At which biaxial strain in the (001) plane does the mean nearest-neighbour distance of BaCuRuAs2 (I-4m2) reach 2.6692 Å, within 0.0006 Å? Calculations with PBE in GPAW answer this. The data set covers 0, +0.5, +1 and +1.5 % and no other settings.

We start at 0 %. This gives 2.6581 Å. Because stretching a crystal usually moves its atoms apart, a value that is too low calls for a move to +1 %. The run with +1 % gives 2.6655 Å. Drawing a straight line through the last two results puts the target near +1.50 %. The closest setting we can use is +1.5 %. The result is 2.6695 Å. That is within the tolerance. In total the search took three runs.